# A wanted work function sought among sheets that contain hafnium

Which of 9 sheets that contain hafnium has a work function of 5.401 eV, within 0.050 eV, is determined with PBE+D3(BJ) in GPAW, the work function being calculated for one candidate at a time. The table below lists the mean nearest-neighbour distance of the candidates as known from earlier calculations.

\begin{tabular}{lrr}
\hline
candidate & form & mean nearest-neighbour distance (Å) \\
\hline
Hf2VS6 & single layer & 2.4581 \\
HfTeS2 & 2 layers & 2.5783 \\
ZrHfTaSe6 & 2 layers & 2.6311 \\
HfTaTe4 & single layer & 2.8185 \\
ZrHfAs2Br2 & 2 layers & 2.6756 \\
ZrHfTiSe6 & 2 layers & 2.5974 \\
HfTeSe & 5 layers & 2.7359 \\
Hf3TaSe5S3 & 2 layers & 2.5622 \\
HfVS4 & 2 layers & 2.4144 \\
\hline
\end{tabular}

Among sheets that contain hafnium, a smaller work function is mostly seen where the mean nearest-neighbour distance is larger, according to earlier results. This guides the selection.

A work function of 4.413 eV is obtained for the first candidate, HfTaTe4.

Too low a value is obtained, so the search moves to a smaller mean nearest-neighbour distance. For Hf3TaSe5S3, with 2.5622 Å, the result is 5.096 eV.

From a linear estimate through the last two results, the target corresponds to a mean nearest-neighbour distance of about 2.4477 Å. The closest remaining candidate is Hf2VS6, with 2.4581 Å, which yields 5.914 eV.

The search was stopped after three runs. A mean nearest-neighbour distance between 2.4581 Å and 2.5622 Å is indicated for the wanted crystal, but none of the remaining candidates lies in that interval. The nearest value, 5.096 eV, was found for Hf3TaSe5S3.